We search for the share of Ga replaced by Al at which the band gap of Ga5InN6 (Cm) reaches 1.171 eV within 0.070 eV, computing each run with PBE+D3(BJ) in ABINIT. We take the crystal structures as relaxed with PBE and do not relax them again. The setup permits runs at 0, 40, 60, 80 and 100 %. No intermediate or further settings enter the calculation.

Starting at 100 %, we find 2.553 eV. The first run uses the outermost setting and returns a value that is too high, so every remaining candidate lies on one side of it. The next run uses 60 % and gives 2.042 eV. The direction is right and the step too small. We run next at 0 %, which yields 1.135 eV. This lies within the tolerance, and the search ends after three runs. Exactly 1.171 eV would follow at about 2.4 %, by interpolation between the runs.